Dependence of the density of InAlN2 (P3m1) on the biaxial strain in the (0001) plane and choice of a working point

At which biaxial strain in the (0001) plane does the density of InAlN2 (P3m1) reach 5.698 g/cm³, within 0.010 g/cm³? This is answered by calculations with LDA in VASP. Calculations are available only at the following settings: -1.5, -0.75, 0, +0.75 and +1.5 %.

At 0 %, the starting point, the calculation gives 5.582 g/cm³. So far the result is too low. It is known that stretching a crystal usually lowers its density. The search therefore continues with -1.5 %, and the calculation returns 5.703 g/cm³. The deviation from the target is now within the tolerance. The search therefore ends after two runs.